# How the share of Sn replaced by Ge must be set to reach the wanted volume per atom in SiSnC2 (R3m)

The volume per atom of SiSnC2 (R3m) is to be brought to 13.33 Å³, within 0.10 Å³, by choosing the share of Sn replaced by Ge. Each run is a PET-OMat-S calculation in UPET. Only 0, 25, 50, 75 and 100 % may be used as settings for the runs.

Run 1 at 100 %: 11.31 Å³. Since the first run was already at an end of the range and came out too low, all remaining settings lie on one side. 75 % is next and gives 11.83 Å³. A straight line through the two latest results meets the target near 3 %, so the next run is at 0 %: 13.37 Å³. This falls within the tolerance, which ends the search.

The table below lists every run described above, in the order in which it was carried out.

```
share replaced (%)	volume per atom (Å³)
100	11.31
75	11.83
0	13.37
```